Target: a volume per atom of 21.79 Å³, within 0.60 Å³. Candidates: 14 crystals that contain lanthanum. Method: PBEsol in VASP, one candidate per run.

The following table gives the mean atomic mass of each candidate, known before the search.

| candidate | mean atomic mass (u) |
|---|---|
| La2O3 (R-3) | 65.2 |
| La3Ag3Si2Ge (P-6) | 96.6 |
| La4ZnAs4O (P-43m) | 93.7 |
| LaBi3O8 (Cm) | 74.5 |
| LaSi2 (I4/mmm) | 65.0 |
| La2CeH9 (P-3m1) | 35.6 |
| LaGa4In2 (Cmm2) | 92.5 |
| La4BiSbO4 (P4/mmm) | 95.0 |
| LaIn (CsCl type) | 126.9 |
| La3YSe4 (Pm-3m) | 102.7 |
| La3Zr3In2C2 (P-4m2) | 94.4 |
| Ca3La3Sn2 (Pmmm) | 96.8 |
| LaScInN3 (I4mm) | 56.8 |
| LaYSi2O7 (C2) | 36.0 |

Previous results on crystals that contain lanthanum indicate that the volume per atom is mostly larger when the mean atomic mass is higher. This trend directs the search. For LaIn, the first candidate, the volume per atom is 29.54 Å³. Above target, so the next candidate is La4ZnAs4O, with a lower mean atomic mass of 93.7 u. It gives 24.45 Å³. A straight line through the last two results puts the target at a mean atomic mass of about 76.3 u. Of the remaining candidates, LaBi3O8 comes nearest (74.5 u) and gives 14.86 Å³. A straight line through the two latest results gives a mean atomic mass of about 88.4 u. LaGa4In2 comes nearest with 92.5 u, and its result is 21.93 Å³. With this result inside the tolerance, the crystal is identified and the search is complete after four runs.